The search concerned ZrN (rock salt): at which share of Zr replaced by Ti would its density of states near the Fermi level be 0.418 states/eV per atom, within 0.001 states/eV per atom? It was carried out with r2SCAN in VASP. The atomic positions and cells had been relaxed with PBE before the present calculations were made. Calculations could be performed at 0, 33.3, 66.7 and 100 %, and at these settings alone.

The search began at 0 %, where the value came out at 0.323 states/eV per atom. A value that was too low came from the first run, which had used the outermost setting. This left settings on a single side, and the run with 66.7 % that came next gave 0.416 states/eV per atom. The previous step had fallen short of the target while going in the right direction, so 100 % was taken next. It gave 0.418 states/eV per atom. This lay within the tolerance of the target, and the search ended there after three runs.